Which of 11 films with (11-20) faces has an electron affinity of 4.0 eV, within 0.1 eV? We calculate the electron affinity with WC in SIESTA 5.4.2, one candidate at a time. The atomic positions and cells were first relaxed with PBE. We already know the band gap of every candidate from earlier calculations. Here they are.

```
candidate	crystal structure	film	band gap (eV)
Sn2Pb3SeS4(11-20)	R3m	8.5 Å	1.1
GaAlAs2(11-20)	R3m	10.2 Å	0.8
Ca2ClF3(11-20)	R3m	3.9 Å	5.9
Mg3ZnO4(11-20)	P3m1	8.2 Å	2.4
HgSnCO(11-20)	R3m	3.6 Å	0.8
CsK3Cl4(11-20)	R-3m	6.9 Å	4.4
Si4Ge2SnC3(11-20)	R3m	3.5 Å	0.6
Na2TaNbO6(11-20)	R-3	11.1 Å	2.6
BN(11-20)	wurtzite	11.5 Å	4.0
In2SbP(11-20)	P3m1	8.9 Å	1.1
YAlO3(11-20)	R-3c	5.3 Å	4.1
```

Earlier results for films with (11-20) faces show that a larger band gap mostly goes with a smaller electron affinity. This guides the choice.

For Ca2ClF3(11-20), the first candidate, the electron affinity is 0.9 eV. Since the result is too low, we choose a crystal with a smaller band gap. This is Sn2Pb3SeS4(11-20), at 1.1 eV. Its result is 3.3 eV. Below the target. Next candidate: Si4Ge2SnC3(11-20), with a smaller band gap of 0.6 eV. Result: 4.0 eV. So the search ends with this crystal, close enough to 4.0 eV.